For LiNbO2 (P6_3/mmc), we searched for the pressure at which the lattice parameter a equals 2.8876 Å to within 0.0010 Å, using r2SCAN as implemented in the unnamed code. Only the settings 0, 1.5, 3 and 4.5 GPa are accessible in these calculations.

At 0 GPa, the first calculation yields 2.9032 Å. At this point the value is too high. It is known that pressure usually shortens the lattice parameters. Following this, we chose 3 GPa, which gives 2.8907 Å.

The last step helped but was not large enough. A run further on, at 4.5 GPa, gives 2.8847 Å. Settings 3 GPa and 4.5 GPa are adjacent, and their results enclose the target of 2.8876 Å. Neither is close enough, however. The best available choice is 4.5 GPa, which gives 2.8847 Å. Drawing a straight line between the two results, one would expect the target near 3.8 GPa.